I am searching for the biaxial strain in the (001) plane that brings the strain normal to the plane of Zr2HfTiO8 (P-42m) to 1.27 %, within 0.10 %. Each run is a PBE calculation in VASP. Runs are possible at -1.5, -0.75, +0.75 and +1.5 % and at no other setting.

I started at -0.75 % and got 0.61 %. The current value is too low, and a crystal that is stretched in a plane usually gets thinner across it. That points me to -1.5 %, which came out at 1.31 %. Close enough to 1.27 %. Search done. Between the runs, an interpolation puts exactly 1.27 % at about -1.457 %.